Matching a wanted electron affinity within films with (010) faces

We search 10 films with (010) faces for an electron affinity of 4.68 eV, allowing 0.06 eV. The electron affinity of each candidate is computed separately with MS2 in VASP. Before these calculations, all structures were relaxed with a different method, PBE.

For each candidate, the band gap is known from earlier calculations and is shown below.

| candidate | crystal structure | film | band gap (eV) |
|---|---|---|---|
| Si2N2O(010) | Cmc2_1 | 11.1 Å | 3.41 |
| HfSiO4(010) | Cmmm | 13.1 Å | 1.81 |
| Al2GaAs3(010) | – | 12 Å, As at the surface | 1.32 |
| In3AsP2(010) | Imm2 | 19.2 Å | 0.87 |
| TeO2(010) | P2_12_12_1 | 10.2 Å | 3.03 |
| Ge3TeSeS(010) | Cm | 10.0 Å | 0.75 |
| AlGaIn2As4(010) | Cm | 6.3 Å | 0.57 |
| MgZnCd2Te4(010) | Cm | 11.5 Å | 1.85 |
| Si2GeN4(010) | P2_1/m | 7.5 Å | 1.11 |
| Al2GaAs2P(010) | – | 12 Å, P at the surface | 1.33 |

Earlier results for films with (010) faces show that those with a larger band gap mostly have a smaller electron affinity. This guides the choice of candidates. The first candidate is Al2GaAs3(010), and its electron affinity comes out as 4.08 eV. The result falls short of the target. We move to a smaller band gap and take AlGaIn2As4(010) (0.57 eV), which yields 4.66 eV. With this, the crystal that was looked for is found.